This search looks among 10 crystals with the rock-salt structure for one with a band gap of 0.890 eV, within 0.100 eV. Candidates are calculated one by one with vdW-DF-cx in SIESTA 5.4.2. For each candidate, the known mean atomic mass is shown in the table.

```
candidate  mean atomic mass (u)
MgO                          20
InAs                         95
SrS                          60
YBi                         149
HfN                          96
TaC                          96
HfC                          95
AgBr                         94
AgCl                         72
RbH                          43
```

We choose candidates using a trend in earlier results for crystals with the rock-salt structure. In these, the band gap is mostly smaller when the mean atomic mass is higher. For AgCl, the first candidate, the calculated band gap is 1.044 eV. The value exceeds the target. AgBr, whose mean atomic mass is higher at 94 u, is calculated next. It gives 0.888 eV. This matches the target of 0.890 eV. The search stops with this crystal.